# Finding the pressure that gives W3MoSe8 (Pmm2) a chosen band gap

Our question is at what pressure the band gap of W3MoSe8 (Pmm2) reaches 0.562 eV, allowing a tolerance of 0.020 eV. To answer it, we run calculations with PBEsol in CP2K 2026.2. For these calculations we started from crystal structures that had been relaxed with PBE+D3(BJ). Only 0, 1.5, 3 and 6 GPa are available as settings for the runs, and any answer must be chosen from among them.

The first run is made at 6 GPa and gives a value of 0.497 eV. Since the first run sat at the edge of the available settings and its value was too low, all remaining candidates lie on one side. Of these, 1.5 GPa comes next, and it gives 0.679 eV. If we draw a straight line through the two most recent results, it meets the target near 4.4 GPa. We therefore run at 3 GPa, the closest available setting, and get 0.609 eV. Since 3 GPa and 6 GPa are neighbours and the target 0.562 eV lies between their results, there is nothing left to try, and neither result is close enough. The best we can offer is 3 GPa, with 0.609 eV. A straight line through the two results reaches the target at roughly 4.3 GPa.